**Identifying one of the crystals that contain antimony with a specified effective hole mass**

This entry records a search among 10 crystals that contain antimony for one with an effective hole mass of 1.30 mₑ, to within 0.02 mₑ. Candidates are calculated one after another using PBE in VASP 6.6.1.

Earlier calculations provide the band gap for every candidate, as given in the following table.

| candidate | band gap (eV) |
|---|---|
| Mg3SbAs (C2/m) | 0.4 |
| Al7Sb5As2 (R3m) | 0.3 |
| Al4SbAs2P (Amm2) | 0.7 |
| Al8In2Sb2As3P5 (Cm) | 0.5 |
| Li4CuAgSb2 (R3m) | 0.4 |
| Al5SbAs2P2 (R3m) | 0.4 |
| Al2InSb2As (Cm) | 0.4 |
| Ba4NaSb3O (I4/mcm) | 0.6 |
| K2CuSb (Cmcm) | 1.1 |
| Cs4Sb3P3 (Cm) | 0.5 |

The choice is guided by a trend seen in earlier results for crystals that contain antimony: where the band gap is larger, the effective hole mass is mostly larger as well.

For Li4CuAgSb2, the first candidate, the calculation gave 0.11 mₑ. The result falls short of the target. The next candidate is therefore K2CuSb, whose band gap is larger at 1.1 eV. Its result was 1.31 mₑ. The result matches the target of 1.30 mₑ, so this is the crystal that was looked for. The search took two runs.